## Which share of In replaced by Ga sets the mean nearest-neighbour distance of In3AsP2 (P4mm) to a given value

Calculations with PBE in the unnamed plane-wave code were used to find the share of In replaced by Ga at which the mean nearest-neighbour distance of In3AsP2 (P4mm) is 2.6169 Å, within 0.0060 Å. Only 0, 33.3, 66.7 and 100 % can be run, and nothing in between.

The initial calculation at 33.3 % gives 2.5816 Å. The value is below target. To find the direction, a second run at 100 % gives 2.4894 Å. A straight line through the last two runs hits the target at about 8 %. The nearest available setting is 0 %, which gives 2.6171 Å. This meets the target within the tolerance. Total: three runs.